For TiTaN (P4/nmm), we need the biaxial strain in the (100) plane at which its mean nearest-neighbour distance comes to 2.210 Å within 0.001 Å. We find it with PBE runs in the unnamed code. Runs can only be done at -1, -0.5, 0, +0.5 and +1 %.

At +0.5 %, the first result is 2.221 Å. The value so far is too high. Since stretching a crystal usually moves its atoms apart, the next run uses -0.5 %, which gives 2.214 Å. A straight line through the last two runs reaches the target at about -1.07 %. The nearest available setting is -1 %, which gives 2.210 Å. This lies within the tolerance of the target, so the search ends after three runs.